We want to find the pressure at which the volume per atom of K2SrH2Br2 (P4/mmm) comes to 23.48 Å³, to within 0.40 Å³, and use r2SCAN+D3(BJ) calculations in VASP 6.6.1 for this purpose. The calculations can only be run at the following settings: 0, 2, 4 and 8 GPa.

We start at 0 GPa and obtain 31.77 Å³. Our current result is too high. We know from physics that pressure lowers the volume per atom. This points to 4 GPa as the next setting, and the calculation gives 25.94 Å³. The change was in the right direction, yet too small. Going further, to 8 GPa, gives 23.48 Å³. The result therefore meets the target of 23.48 Å³ within the tolerance, and we end the search.